Finding the biaxial strain in the (001) plane that gives Al2O3 (C2/m) a target band gap

Using r2SCAN in VASP, the biaxial strain in the (001) plane was adjusted from run to run to bring the band gap of Al2O3 (C2/m) to 5.634 eV, within 0.020 eV. Before these calculations, all geometries had been optimised using PBEsol. The available settings are limited to -3, -2, -1 and 0 %.

A first calculation at -1 % returns 5.578 eV. Too low so far. To establish the direction, a second point is taken at -3 %, which yields 5.761 eV.

On a straight-line estimate the target falls at about -1.6 %, so the next run is at the nearest setting, -2 %. It gives 5.672 eV. The search ends without a match. The target of 5.634 eV lies between the results for -2 % and -1 %, which are neighbours among the available settings, yet both are outside the tolerance. -2 % comes closest with 5.672 eV. Interpolating linearly gives roughly -1.6 %.